**Looking through crystals that contain antimony for a target bulk modulus**

I looked for a crystal with a bulk modulus of 52 GPa, within 1 GPa, among 10 crystals that contain antimony, working through them one at a time with MACE-MPA-0+D3(BJ) in MACE.

Earlier calculations give the mean nearest-neighbour distance for every candidate, and I have collected these in the following table.

```
candidate    structure  mean nearest-neighbour distance (Å)
Al2GaSbAs2        Imm2                                 2.48
Al4SbAsP2        P-42m                                 2.42
Al2SbAs            R3m                                 2.50
Bi5SbTe2S7          Cm                                 2.79
TaSbO5            Pmmm                                 1.95
GaIn3Sb2As2      P-4m2                                 2.66
CuSiSbS            R3m                                 2.27
GaAlSb2          P-4m2                                 2.65
AlGaInSb3         P3m1                                 2.68
Ga4SbAsP2        P-42m                                 2.42
```

Since earlier results for crystals that contain antimony show that a larger mean nearest-neighbour distance mostly comes with a lower bulk modulus, I let this guide the choice. My first choice was GaAlSb2, and its bulk modulus turned out to be 58 GPa. Being too high, the result pointed to a crystal with a larger mean nearest-neighbour distance. That was AlGaInSb3, at 2.68 Å, with a result of 52 GPa. This time the result was 52 GPa for AlGaInSb3, close enough to 52 GPa, and two runs had been enough.